# Which of the point defects in crystals that contain selenium has the maximum gap near the Fermi level we need

Which of these 11 point defects in crystals that contain selenium has a maximum gap near the Fermi level of 0.30 eV, to within 0.04 eV? We work through them one at a time with LDA in VASP.

From earlier calculations we already know the change in volume per atom of every candidate. Here they are:

```
candidate	crystal structure	defect	change in volume (%)
Sn4SeS7	R3m	Cl-doped, cell of 24 atoms	0.21
Cd2TeSe	P-4m2	P-doped, cell of 32 atoms	-2.19
Zn2CdSe3	P3m1	Cl-doped, cell of 24 atoms	0.87
Cd8Se3S5	Pm	Ga-doped, cell of 32 atoms	-0.22
WSe2	P6_3/mmc	As-doped, −0.5% biaxial strain in the (0001) plane, cell of 24 atoms	-1.56
ZnCd3Te2Se2	Cmm2	12.5% As	-0.34
Mg3SeS2	P-3m1	Te-doped, cell of 24 atoms	2.54
MgCdSeS	R3m	25% Br	3.64
Zn4CdSe2S3	R3m	Br-doped, cell of 30 atoms	2.32
Cd6TeSe5	R3	Cu-doped, cell of 24 atoms	-2.84
BeCdSeS	R3m	Sb-doped, cell of 28 atoms	2.40
```

Earlier results tell us that for point defects in crystals that contain selenium, the maximum gap near the Fermi level is mostly larger when the change in volume per atom is larger. That guides the choice here. For Te-doped Mg3SeS2, the first candidate, the maximum gap near the Fermi level is 1.31 eV. That is too high, so next we take a crystal with a smaller change in volume per atom: Cu-doped Cd6TeSe5, whose change in volume per atom is −2.84 %. It gives 0.30 eV. The result lies within the tolerance, so this crystal is the one we wanted.